To find the biaxial strain in the (100) plane for which the density of Si4Ge3Sn3 (Imm2) is 4.422 g/cm³ (within 0.010 g/cm³), I ran a series of PBE calculations in VASP. Only 0, +1.2, +2.4 and +3.6 % can be used as settings.

At +3.6 %, the first calculation yields 4.208 g/cm³. I found the value to be too low. As stretching a crystal usually lowers its density, the next setting to try was +1.2 %, and it gave 4.343 g/cm³. Drawing a straight line through the two most recent results puts the target at roughly -0.2 %. The nearest setting I can use is 0 %. It gives 4.420 g/cm³. This is within the tolerance of the target, so I stopped the search here.

The following table gives the complete sequence of runs described above.

```
strain (%),density (g/cm³)
3.6,4.208
1.2,4.343
0,4.420
```